Selecting from single layers that contain selenium by electron affinity

Target: an electron affinity of 5.0 eV ± 0.1 eV, sought among 8 single layers that contain selenium. Each candidate is a separate HSE06 calculation in VASP. Before these calculations, all geometries had been optimised using PBE+D3(BJ).

Values of band gap from earlier calculations are listed for every candidate below.

| candidate | band gap (eV) |
|---|---|
| HfSe2 | 1.205 |
| Bi4Te3Se3 | 1.441 |
| MoSe2 | 2.140 |
| ZrSe2 | 1.061 |
| Bi4Te5Se | 1.389 |
| TiSe2 | 1.395 |
| MgSbSe3 | 1.897 |
| PtSe2 | 1.913 |

Earlier work on single layers that contain selenium suggests that their band gaps and electron affinities mostly move in opposite directions, a larger band gap going with a smaller electron affinity. That guided the selection here.

1. A first calculation for MoSe2 returns 3.6 eV.
2. The value is below the target, so ZrSe2 is chosen for its smaller band gap of 1.061 eV. Its result is 5.0 eV.

This crystal meets the target within the tolerance, and the search finished after two runs.